# Target band gap of Ga3InP4 (Cm): search over the share of Ga replaced by Al

The aim is to find the share of Ga replaced by Al at which the band gap of Ga3InP4 (Cm) reaches 1.07 eV within 0.06 eV. Each run uses PBE in ABINIT. Only the settings 0, 33.3, 66.7 and 100 % are available for calculation.

A first calculation at 0 % gives 0.90 eV. A value that is too low at the end of the range leaves only one direction open. This was the case for the first run. The next run used 66.7 %. The calculation gave 1.26 eV. Drawing a straight line through the last two runs gives about 31 %. At 33.3 %, the nearest available setting, the result is 1.22 eV. The search stops at the neighbouring settings 0 % and 33.3 %. The target of 1.07 eV lies between the two results. Neither of them is within the tolerance. We report 33.3 % as the closest, with 1.22 eV. A straight-line estimate between the two gives about 18 %.